Here we're looking for the share of P replaced by As that gives BeSiP2 (R3m) a volume per atom of 18.61 Å³, within 0.10 Å³. The calculations are done with vdW-DF-cx in SIESTA 5.4.2. The runs are limited to 0, 25, 75 and 100 %, with nothing in between.

The first run, at 100 %, gives 19.23 Å³. Here the first run already used the outermost setting and landed too high. With only one side left to try, we take 25 %, and the result is 17.31 Å³.

If you draw a straight line through the last two points, it reaches the target near 76 %. So we go to 75 %, the closest available, and get 18.58 Å³. This result meets the target within the tolerance, and with three runs made, we're finished.